We want the strain along [1-100] under uniaxial stress that brings the transverse strain of SiC (P3m1) to -0.212 %, to within 0.020 %. Calculations with r2SCAN in VASP 6.6.1 are used to find it. In this workflow the setting can take the values -1.6, -0.8, +0.8 and +1.6 % and nothing in between.

We start at -0.8 % and obtain 0.111 %. The next run uses +1.6 %. It was chosen because the value so far is too high and because a crystal that is stretched in one direction usually shrinks across it. The result is -0.205 %. This meets the target within the tolerance, and the search is complete after two runs.